V3WO8 (Cmmm): setting the maximum atomic spin moment by means of biaxial strain in the (001) plane

The biaxial strain in the (001) plane is varied until the maximum atomic spin moment of V3WO8 (Cmmm) equals 1.341 μB to within 0.009 μB. Each run is a calculation with PBEsol in VASP. Runs can be carried out at -2, -1, 0, +1 and +2 % only.

A first calculation is carried out at 0 %. It gives 1.363 μB. As the value is too high and its dependence on the setting is not yet known, the next run is made at +2 %, with the result 1.314 μB.

A linear estimate based on the last two results places the target near +0.9 %. The run is made at the closest available setting, +1 %, and yields 1.339 μB. This is sufficiently close to 1.341 μB, and the search concludes at this point.

A complete record of the runs described above, in the order of execution, is given below.

| strain (%) | max. spin moment of an atom (μB) |
|---|---|
| 0 | 1.363 |
| 2 | 1.314 |
| 1 | 1.339 |